## Target effective electron mass within crystals of three elements

The question is which of 11 crystals of three elements reaches an effective electron mass of 0.378 mₑ, within 0.040 mₑ. Candidates are calculated one after another using r2SCAN in VASP. These calculations use structures previously relaxed with PBEsol. From earlier calculations, minimum direct gap for each candidate is as follows.

```
candidate	minimum direct gap (eV)
Sc2SeO2 (I4/mmm)	2.5
SiC2O6 (C222)	7.4
MgZn5O6 (R3)	1.7
AlInO3 (I4/mcm)	1.3
NaLiCl2 (P4/mmm)	6.5
B2PN (R3m)	1.5
CuAgCl2 (R-3m)	0.7
Si3GeC4 (Cm)	3.2
SrTeO3 (P2_1/m)	2.0
Si3SnO8 (C2)	4.2
In3AsP2 (Imm2)	0.7
```

Guide for the choice: in earlier results for crystals of three elements, minimum direct gap and effective electron mass mostly rise together, a larger minimum direct gap with a larger effective electron mass.

SiC2O6 is calculated first and gives 0.578 mₑ. The value lies above the target. A smaller minimum direct gap is called for, and NaLiCl2, at 6.5 eV, gives 0.438 mₑ. Since the value is too high, Si3SnO8 is tried next for its smaller minimum direct gap of 4.2 eV. It gives 0.738 mₑ. Contrary to the rule of thumb, Si3SnO8 moved away from the target, so the minimum direct gap is not all that matters. The search continues. Since the value is too high, Si3GeC4 is tried next for its smaller minimum direct gap of 3.2 eV. It gives 0.355 mₑ. Found after four runs: this crystal is within the tolerance of the target value.